I wanted to find, among 13 crystals of space group I-42m that contain tellurium, one with an elastic constant C11 of 51.9 GPa give or take 1.0 GPa. Each candidate was calculated in turn with PBEsol in the unnamed code.

The table below lists the volume per atom of every candidate, as known from earlier calculations.

\begin{tabular}{lr}
\hline
candidate & volume per atom (Å³) \\
\hline
Ca2AlAgTe4 & 35.983 \\
CdAu2GeTe4 & 30.927 \\
TlAgHg2Te4 & 34.296 \\
Mg2AlAgTe4 & 31.588 \\
Cu2HgGeTe4 & 27.965 \\
CdAu2SiTe4 & 30.172 \\
Zn2AlCuTe4 & 27.360 \\
Ag2HgSiTe4 & 30.574 \\
Al2CuAgTe4 & 28.293 \\
AlNi2AgTe4 & 25.745 \\
Mg2AlAuTe4 & 31.305 \\
Ga4GeSb2Te & 27.407 \\
Mg2AlCuTe4 & 29.950 \\
\hline
\end{tabular}

I chose the next candidate using a trend from earlier results: for crystals of space group I-42m that contain tellurium, a larger volume per atom mostly means a lower elastic constant C11.

For CdAu2SiTe4, my first candidate, the elastic constant C11 is 69.0 GPa. With the value too high, the next candidate is TlAgHg2Te4, with a larger volume per atom (34.296 Å³). It yields 51.4 GPa. That matches 51.9 GPa, so this is the crystal I was after, found in two runs.